## Determination of the pressure at which BeSnTeC (I2_12_12_1) attains a specified mean nearest-neighbour distance

This entry determines, by calculations with r2SCAN in VASP 6.6.1, the pressure that brings the mean nearest-neighbour distance of BeSnTeC (I2_12_12_1) to 2.1464 Å within 0.0020 Å. Only the settings 0, 1.5, 3 and 4.5 GPa may be used for the runs.

The first calculation, at 0 GPa, yields 2.1602 Å. Given that pressure usually brings the atoms closer together, a value that is too high points towards 3 GPa. The run at that setting gives 2.1328 Å. A linear estimate from the last two results places the target near 1.5 GPa. The closest setting that can be used is 1.5 GPa, which yields 2.1459 Å. The result meets the target within the tolerance, and the search stops here, after three runs.

For reference, the runs are set out below in the order in which they were made.

```
pressure (GPa),mean nearest-neighbour distance (Å)
0,2.1602
3,2.1328
1.5,2.1459
```